The ionisation energy of films with (110) faces and the search for a target value

Which of 10 films with (110) faces has an ionisation energy of 5.24 eV, within 0.20 eV? To answer this, candidates are calculated one after another with LAK in VASP 6.6.1. Before these calculations, the structures were relaxed with a different method, r2SCAN. For each candidate, the band gap was already available from earlier calculations:

| candidate | crystal structure | film | band gap (eV) |
|---|---|---|---|
| HgS(110) | zinc blende | 22.9 Å | 0.49 |
| ZnTe(110) | zinc blende | 17.1 Å | 2.21 |
| GaP(110) | zinc blende | 5.8 Å | 0.94 |
| RbNaF2(110) | P4/mmm | 13.2 Å | 5.22 |
| SrCaTe2(110) | P4/mmm | 9.7 Å | 2.39 |
| HfSnO4(110) | I4_1md | 4.8 Å | 2.96 |
| TiCoBi(110) | half-Heusler | 8.4 Å | 0.41 |
| GaAs(110) | zinc blende | 6.0 Å | 0.67 |
| TaAlO4(110) | I4_1md | 4.6 Å | 4.41 |
| ScNiSb(110) | half-Heusler | 12.8 Å | 0.21 |

The next candidate was chosen using a trend from earlier results for films with (110) faces: a larger band gap mostly goes with a higher ionisation energy.

GaP(110) is calculated first, with a result of 5.77 eV. Too high, so a crystal with a smaller band gap is tried: ScNiSb(110), at 0.21 eV, which gives 3.90 eV. From a straight line through the last two results, the target should lie at a band gap of about 0.73 eV. GaAs(110), at 0.67 eV, is the nearest of those left and gives 5.29 eV. The search stopped here, since this crystal gives the required value within the tolerance.